We look for a volume per atom of 26.69 Å³, within 0.80 Å³, among 12 crystals that contain calcium, calculating one candidate at a time with revTPSS in VASP 6.6.1. Here are the candidates with their known mean atomic mass:

| candidate | structure | mean atomic mass (u) |
|---|---|---|
| Ca2ZrTiO6 | P4/mmm | 31.5 |
| BaCaTi2O6 | Amm2 | 36.9 |
| Ca3Ga | Fm-3m | 47.5 |
| Ca2Li2SbAs | Pmm2 | 48.5 |
| Ca2GeO4 | I4/mmm | 31.0 |
| Ca2PBr | P-6m2 | 47.8 |
| CaCdAsBr | Pmm2 | 76.8 |
| Ca2Ag2SbAs | Pmm2 | 82.1 |
| Ca3PCl3 | Pm-3m | 36.8 |
| Ca3In | Fm-3m | 58.8 |
| CaH2 | fluorite | 14.0 |
| CaSnPb2 | P4/mmm | 143.3 |

Earlier results for crystals that contain calcium show that those with a higher mean atomic mass mostly have a larger volume per atom. We use this to guide the choice.

Candidate one is CaCdAsBr, and its volume per atom is 35.43 Å³. This lies above the target. A crystal with a lower mean atomic mass comes next, namely Ca2PBr (47.8 u), and the result is 31.79 Å³. Too high. We pick a crystal with a lower mean atomic mass, Ca2GeO4 (31.0 u), and get 11.83 Å³. A linear estimate from the last two results points to a mean atomic mass near 43.5 u. The closest remaining candidate is Ca3Ga, at 47.5 u, which gives 30.04 Å³. To come down, we choose Ca3PCl3, whose mean atomic mass is lower, at 36.8 u. Its result is 26.30 Å³. That is close enough to the target of 26.69 Å³, so this crystal is the answer.